Calculations with rigid-ion Morse in LAMMPS are used to determine the biaxial strain in the (0001) plane at which MgZn3O4 (P3m1) reaches a mean nearest-neighbour distance of 1.9731 Å, allowing a deviation of 0.0010 Å. Calculations are available only at -2.4, -1.2, 0, +1.2 and +2.4 %, so the answer can be given only in terms of these settings.

The first setting tried is -2.4 %, which gives 1.9524 Å. It is established that stretching a crystal usually moves its atoms apart. As the value found up to this point is too low, the search continued at -1.2 %, where the calculation gave 1.9595 Å. A straight line through the last two runs reaches the target at about +1.1 %. The nearest available setting is +1.2 %, which gives 1.9733 Å. This lies within the tolerance of the target, and the search therefore ends here.

For reference, the table that follows lists every run discussed so far, arranged in the sequence in which it was performed.

```
strain (%)  mean nearest-neighbour distance (Å)
-2.4                                     1.9524
-1.2                                     1.9595
1.2                                      1.9733
```